The goal is a lattice parameter a of 6.072 Å, within 0.080 Å, among 11 crystals with the rock-salt structure. Each candidate is calculated in turn, using r2SCAN+SOC in the unnamed plane-wave code. The table below lists the mean atomic mass of each candidate, which is already known.

\begin{tabular}{lr}
\hline
candidate & mean atomic mass (u) \\
\hline
InAs & 94.87 \\
ScBi & 126.97 \\
VN & 32.47 \\
GaAs & 72.32 \\
InP & 72.90 \\
InSb & 118.29 \\
GaP & 50.35 \\
SnTe & 123.16 \\
ScSb & 83.36 \\
PbTe & 167.40 \\
WN & 98.92 \\
\hline
\end{tabular}

Among crystals with the rock-salt structure, a higher mean atomic mass has mostly gone with a larger lattice parameter a in earlier results, and the search uses this as a guide. The first candidate is GaAs, with a lattice parameter a of 5.331 Å. The value lies below the target. Next is InSb, whose mean atomic mass of 118.29 u is higher, and it gives 6.093 Å. Here the search ends, since this is the crystal that was looked for.